Matching a target band gap within a set of crystals that contain titanium

In this exercise, we search 13 crystals that contain titanium for one with a band gap of 2.8 eV, to within 0.1 eV. Each candidate is calculated separately with PBEsol in CP2K. The atomic positions and cell shapes were relaxed with PBE first.

For every candidate, the mean atomic mass is known in advance. Here are the values:

```
candidate   structure  mean atomic mass (u)
ZrHf2TiO8        C2/m                  52.0
Ti2N2O         Cmc2_1                  27.9
Ti2NbPbO6         R32                  49.2
ZrHfTi2O8        C2/m                  41.1
Ti2Nb           P-3m1                  62.9
MgTi2O5          Cmcm                  25.0
Ba2CaTi3O9       Amm2                  40.2
RbLuTi2O6        Amm2                  45.2
LaTi2AgO6      P4/mmm                  43.9
ZrTiSi3Ge          C2                  49.3
TiMo2            Fmmm                  79.9
BaTiO3           Amm2                  46.6
TiTaAg2          P2/m                 111.1
```

We pick candidates with one trend in mind. In earlier results for crystals that contain titanium, a higher mean atomic mass mostly came with a smaller band gap.

1. Starting with Ti2N2O, we get a band gap of 2.0 eV.
2. That is too low, so the next candidate should have a lower mean atomic mass: MgTi2O5, with 25.0 u. It gives 2.8 eV.

We are within the tolerance now, so the search stops here with this crystal after two runs.